We want to find, among 12 crystals of space group P3m1 that contain germanium, a crystal with a mean nearest-neighbour distance of 2.438 Å, allowing 0.030 Å either way. The mean nearest-neighbour distance is calculated one candidate after another with PBE in VASP 6.6.1.

The mean atomic mass is already known for every candidate and is listed in the table below.

```
candidate  mean atomic mass (u)
Pt7SiGe                   162.9
SiGe2Pb                    95.1
ZrTiGeO6                   34.2
Si5GeC6                    23.8
Ge5C7                      37.3
TaGe2Sn                   111.2
Ge2Sn                      88.0
Si3Ge2Sn                   58.0
Si5GeSnC5                  32.7
MnGeN2                     38.9
NiPtGe                    108.8
HfSiGe2                    88.0
```

For crystals of space group P3m1 that contain germanium, earlier results indicate that mean atomic mass and mean nearest-neighbour distance mostly rise together: those with a higher mean atomic mass tend to have a larger mean nearest-neighbour distance. We let this steer the search.

We start with HfSiGe2, for which the calculation gives 2.482 Å. The value lies above the target, so the next candidate should have a lower mean atomic mass. We take Si3Ge2Sn, with 58.0 u, and obtain 2.451 Å. We have therefore found the crystal we were looking for, after two runs in total.